We want to find, among 8 crystals that contain manganese, one with a maximum atomic spin moment of 2.8 μB, give or take 0.1 μB. I calculate the maximum atomic spin moment with r2SCAN in GPAW for one candidate after the other. The crystal structures were relaxed beforehand with a different method, PBE.

From earlier calculations, the density of states near the Fermi level of each candidate is already known. Here they are:

\begin{tabular}{lrr}
\hline
candidate & structure & DOS within 0.2 eV of the Fermi level (states/eV per atom) \\
\hline
MnGaPtOs & F-43m & 0.499 \\
MnO & rock salt & 0.071 \\
Mn2AlW & Heusler & 0.838 \\
MnS & rock salt & 0.265 \\
MnAl & P4/mmm & 0.483 \\
MnZn & CsCl type & 0.587 \\
Mn3GaN & Pm-3m & 0.632 \\
MnCd2Cu & P4/mmm & 0.381 \\
\hline
\end{tabular}

The choice was guided by earlier results for crystals that contain manganese, where those with a higher density of states near the Fermi level mostly had a smaller maximum atomic spin moment.

I started with MnO, which gave 4.4 μB. Too high, so the search moved to a higher density of states near the Fermi level. The next candidate, Mn3GaN with 0.632 states/eV per atom, gave 2.9 μB. That matches the target of 2.8 μB within the tolerance, so this is the crystal I was looking for. It took two runs to find it.